**Target volume per atom of Ni2SiGe (P2_1/m): scan over pressure**

The volume per atom of Ni2SiGe (P2_1/m) was to be brought to 12.72 Å³, within 0.03 Å³, by choice of the pressure. The runs used PW91 in SIESTA. Runs were possible only at the following settings: 0, 2.5, 5 and 7.5 GPa.

The first run, at 0 GPa, gave 13.09 Å³. The result up to this point was too high, and pressure lowers the volume per atom. The search therefore went on with 5 GPa, which gave 12.70 Å³.

The value lay within the tolerance, which ended the search. By interpolation, 12.72 Å³ itself corresponded to about 4.74 GPa.